Among 16 crystals that contain magnesium, one with a band gap of 1.46 eV within 0.20 eV is sought. GLLB-SC calculations in GPAW, one candidate at a time. Structures were relaxed beforehand with PBE.

Mean atomic mass, already known, for each candidate:

| candidate | structure | mean atomic mass (u) |
|---|---|---|
| Mg4Se3S | Pm-3m | 45.77 |
| MgTe | wurtzite | 75.95 |
| Mg2Zn3Hg3S8 | P3m1 | 68.94 |
| MgZnCd2Te3Se | Pm | 97.03 |
| Mg3Zn5O8 | Imm2 | 32.99 |
| BaSrMg4P4 | P-3m1 | 44.61 |
| MgPb4Se2S3 | Cm | 110.72 |
| CaMg3F8 | Pm-3m | 22.08 |
| Mg2GeSnN4 | Pc | 37.00 |
| MgZn2CdTe4 | Pm | 97.23 |
| MgZnHgTe3 | P3m1 | 112.18 |
| MgBeCd2Te4 | Cm | 96.07 |
| MgCd3Te2Se2 | P3m1 | 96.83 |
| Mg2Cd2Te3Se | Pmm2 | 91.90 |
| BaMg2Sb2 | P-3m1 | 85.89 |
| MgSiN2 | Pna2_1 | 20.10 |

Earlier results for crystals that contain magnesium show that a higher mean atomic mass mostly goes with a smaller band gap. This guides the choice of candidates. First candidate: Mg4Se3S, 4.11 eV. The value is above the target, so the next candidate has a higher mean atomic mass. This is MgTe (75.95 u), which gives 4.43 eV. Contrary to the rule of thumb, MgTe moved the result away from the target. Something besides mean atomic mass matters here. The search goes on. As the result exceeds the target, we turned to a crystal with a higher mean atomic mass, namely MgPb4Se2S3 (110.72 u), which yields 1.55 eV. This crystal is the one looked for, and the search ends here.